Here the aim is to find, among 11 crystals that contain zirconium, one with a volume per atom of 22.67 Å³, within 0.40 Å³. The calculations use PET-MAD-S 1.6 in UPET 0.3.1 and cover one candidate at a time.

The table below lists the mean atomic mass of each candidate. These values are already known.

```
candidate       structure  mean atomic mass (u)
ZrTiO4              P-4m2                 33.85
ZrNF         half-Heusler                 41.41
ZrNbMo2N4            Cmmm                 54.01
ZrPtSi       half-Heusler                104.80
ZrGa              WC type                 80.47
ZrHf2Nb2N5           Imm2                 70.41
ZrHfSi2S8            P422                 48.53
ZrTa2MoSi2           Fmm2                100.87
ZrPdPb2            P4/nmm                153.01
Zr2Ta2Si3Ge            Pm                 87.65
ZrInN2             P4/nmm                 58.51
```

Among crystals that contain zirconium, the mean atomic mass and the volume per atom mostly rise together. So a higher mean atomic mass points to a larger volume per atom. This guides the next choice.

The search starts with ZrHf2Nb2N5. It gives 11.46 Å³.

This is too low. So the next candidate should have a higher mean atomic mass. It is ZrPtSi, with a mean atomic mass of 104.80 u. It gives 18.99 Å³.

The value is too low. So the search moves to a higher mean atomic mass. The next candidate is ZrPdPb2 (153.01 u), which gives 22.53 Å³.

This meets the target of 22.67 Å³: ZrPdPb2 gives 22.53 Å³. The search needed three runs.